The question is at which biaxial strain in its plane the mean nearest-neighbour distance of Zr3Hf2S10 (single layer) reaches 2.538 Å, within 0.002 Å. Calculations with r2SCAN in the unnamed plane-wave code answer it. Calculations can be performed at -2.4, -1.2, 0, +1.2 and +2.4 % and at no other setting.

The search starts at 0 %. The result is 2.556 Å. Status: the value is too high. Known relation: stretching a crystal usually moves its atoms apart. Next setting: -1.2 %. Result: 2.546 Å.

The last two results define a straight line. It meets the target near -2.2 %. The next run is at -2.4 %, the nearest available setting, and gives 2.537 Å. This lies within the tolerance. The search ends after three runs.